# Search for a target minimum direct gap among crystals that contain lead

Calculations with PBEsol in Quantum ESPRESSO are used to identify, among 10 crystals that contain lead, a crystal with a minimum direct gap of 1.7 eV, within 0.1 eV. Candidates are taken one at a time.

The candidates and their mean nearest-neighbour distances, taken from earlier calculations, are as follows.

```
candidate   structure  mean nearest-neighbour distance (Å)
NbGaPb2O6      P4/mmm                               2.1089
PbCl2            Pnma                               2.8461
Zn2PbTe2Se         Cm                               2.6162
CaPbF4         P2_1/m                               2.3281
Hf2SnPb3O9       P4mm                               2.1390
BaZrHfPbO6       Pmmm                               2.2439
CdPbSe2            Cm                               2.8722
CdPb2Se3        P-3m1                               2.9341
CdPb4Te4S         R3m                               3.0766
MgPbS2          P-4m2                               2.5603
```

For crystals that contain lead, a larger mean nearest-neighbour distance has in earlier results usually been accompanied by a smaller minimum direct gap. The next candidate was selected accordingly.

The first candidate is CaPbF4, with a calculated minimum direct gap of 5.0 eV.

The result lies above the target, so CdPb4Te4S, whose mean nearest-neighbour distance is larger at 3.0766 Å, is calculated next. It yields 0.6 eV.

A linear estimate based on the two most recent results suggests a mean nearest-neighbour distance near 2.8895 Å. Calculated next is CdPbSe2, the nearest remaining at 2.8722 Å, giving 1.0 eV.

A straight line through the last two results puts the target at a mean nearest-neighbour distance of about 2.5145 Å. Of the remaining candidates, MgPbS2 comes nearest, with 2.5603 Å, and gives 1.8 eV.

This crystal is therefore the one sought.